Among 16 films that contain sulfur, we seek one with a surface energy of 0.354 J/m², allowing a deviation of 0.020 J/m². Each candidate is calculated separately with PET-MAD-S 1.6, using UPET 0.3.1.

For each candidate, the mean nearest-neighbour distance is already available from earlier calculations and is collected in the table that follows.

\begin{tabular}{lrrr}
\hline
candidate & crystal structure & film & mean nearest-neighbour distance (Å) \\
\hline
CuAsS(001) & Pnma & 8.1 Å & 2.2036 \\
MgZn4S5(11-20) & R3m & 5.7 Å & 2.2830 \\
Cd5Te4S(11-20) & R3m & 9.2 Å & 2.7026 \\
Li3PS4(100) & I-42m & 13.9 Å & 2.1668 \\
LaCuSO(11-20) & P-6m2 & 4.0 Å & 2.1485 \\
PbSnS2(10-10) & R-3m & 5.9 Å & 2.6391 \\
Zn5SeS4(11-20) & R3m & 5.8 Å & 2.2859 \\
Cs2S3(100) & Cmc2\_1 & 7.6 Å & 2.6182 \\
CdS(110) & zinc blende & 8.2 Å & 2.4798 \\
ZnCuS2(11-20) & P3m1 & 7.5 Å & 2.2170 \\
CdHgTeS(11-20) & P3m1 & 4.4 Å & 2.5368 \\
CdPbTeS(11-20) & R3m & 4.3 Å & 2.6483 \\
ZnAlInS4(11-20) & R3m & 9.9 Å & 2.3242 \\
SnPbTeS(100) & Pmmn & 8.7 Å & 2.7533 \\
SiS2(110) & I-42d & 13.6 Å & 2.0969 \\
Cd2SeS(11-20) & P3m1 & 8.4 Å & 2.5196 \\
\hline
\end{tabular}

Among films that contain sulfur, earlier results indicate that a larger mean nearest-neighbour distance mostly goes with a lower surface energy, so the search was steered by the mean nearest-neighbour distance of each candidate.

The search begins with MgZn4S5(11-20), and the calculation gives 0.599 J/m².

Since the value lies above the target, the search moves to a larger mean nearest-neighbour distance and takes Cd2SeS(11-20) (2.5196 Å), which yields 0.349 J/m².

That result matches the target of 0.354 J/m², so this crystal is the one that was sought.